Finding the share of Sn replaced by Si that gives MgSnN2 (R3m) a chosen lattice parameter a

This section describes a search: at which share of Sn replaced by Si does the lattice parameter a of MgSnN2 (R3m) come to 3.3216 Å, within 0.0200 Å? The calculations were done with r2SCAN, using the unnamed code. Only the settings 0, 25, 50, 75 and 100 % can be computed, and the search is restricted to these values.

At 50 %, the first calculation gives 3.2375 Å. This is too low, and one run does not tell us which way to go, so a second run is made at 0 %. It gives 3.4071 Å. Following a straight line through the last two runs leads to roughly 25 %. The closest available setting, 25 %, yields 3.3219 Å. The result lies within the tolerance, which completes the search after three runs.